## A target band gap among crystals of two elements

I searched 8 crystals of two elements for a band gap of 3.07 eV, allowing 0.20 eV either way, calculating one candidate at a time with LDA in ABINIT. I took the crystal structures as relaxed with HSE06 and did not relax them again. The mean atomic mass of each candidate was already known. I list it below.

```json
[
  {"candidate": "SiO2", "structure": "I-42d", "mean atomic mass (u)": 20.03},
  {"candidate": "CaF2", "structure": "fluorite", "mean atomic mass (u)": 26.02},
  {"candidate": "PbTe", "structure": "rock salt", "mean atomic mass (u)": 167.40},
  {"candidate": "Bi2O3", "structure": "P-3m1", "mean atomic mass (u)": 93.19},
  {"candidate": "AlN", "structure": "wurtzite", "mean atomic mass (u)": 20.49},
  {"candidate": "SnS2", "structure": "Fd-3m", "mean atomic mass (u)": 60.94},
  {"candidate": "Ta2O5", "structure": "C2/m", "mean atomic mass (u)": 63.13},
  {"candidate": "SiO2", "structure": "C222_1", "mean atomic mass (u)": 20.03}
]
```

For crystals of two elements, the earlier data suggest a pattern: the mean atomic mass and the band gap mostly move in opposite directions. So when I needed a smaller band gap, I looked at candidates with a higher mean atomic mass.

The first candidate was CaF2. Its band gap came out as 6.93 eV. To bring the value down, I turned to a crystal with a higher mean atomic mass. That was Bi2O3, at 93.19 u, which gave 1.10 eV. Following a straight line through the last two results leads to a mean atomic mass of about 70.49 u. I ran Ta2O5, the nearest remaining candidate at 63.13 u, and obtained 3.21 eV. This crystal is the one I was looking for, so the search ends here.